The aim is to find the pressure at which the mean nearest-neighbour distance of Zr2Ni (I4/mcm) reaches 2.702 Å, within 0.002 Å. This is determined by calculations with PBE in CP2K. Runs can be carried out at 0, 1.5, 3 and 6 GPa only.

The first run, at 0 GPa, gives 2.713 Å.

The present value is too high. As pressure usually brings the atoms closer together, the appropriate next setting is 3 GPa. The calculation at this setting gives 2.691 Å.

A linear estimate based on the last two results places the target near 1.5 GPa. The run is made at the closest available setting, 1.5 GPa, and yields 2.702 Å.

The deviation from 2.702 Å is within the tolerance. The search is therefore complete after three runs.